Searching films that contain nitrogen for a wanted electron affinity

Which of 15 films that contain nitrogen has an electron affinity of 2.0 eV, within 0.1 eV? We calculate the electron affinity for one candidate at a time. Each run uses LDA in CP2K 2026.2. The atomic positions and cells had already been relaxed with r2SCAN.

Earlier calculations give the band gap of every candidate. These values are listed below.

\begin{tabular}{lrrr}
\hline
candidate & crystal structure & film & band gap (eV) \\
\hline
GaAlN2(100) & Pca2\_1 & 5.4 Å & 2.2 \\
AlGa3P2N2(010) & Cm & 5.3 Å & 0.8 \\
Al5GaN6(10-10) & P31m & 9.4 Å & 2.9 \\
Sc3AlN4(010) & C2/m & 7.7 Å & 0.5 \\
AlN(110) & zinc blende & 13.9 Å & 2.6 \\
Sc5GaN6(010) & C2/m & 14.1 Å & 0.5 \\
YAl2GaN4(010) & C2/m & 6.1 Å & 1.1 \\
CdSiSbN(11-20) & P3m1 & 7.8 Å & 1.0 \\
KCSN(010) & Pbcm & 6.6 Å & 4.2 \\
AlBN2(11-20) & P3m1 & 7.1 Å & 2.5 \\
Sc4InN5(010) & Immm & 9.0 Å & 0.7 \\
In3P2N(11-20) & P3m1 & 7.9 Å & 0.7 \\
Ga3AlN4(010) & Cm & 4.7 Å & 1.4 \\
YScInN3(110) & I4mm & 9.4 Å & 0.8 \\
YSc2InN4(100) & I4/mmm & 11.6 Å & 0.9 \\
\hline
\end{tabular}

The choice is guided by earlier results for films that contain nitrogen. In those, the band gap and the electron affinity mostly move in opposite directions. A larger band gap therefore points to a smaller electron affinity. We start with GaAlN2(100). The result is 3.7 eV. Too high. We move to a larger band gap and choose KCSN(010) (4.2 eV). The result is 2.0 eV. The result is close enough to the target. This crystal is the answer.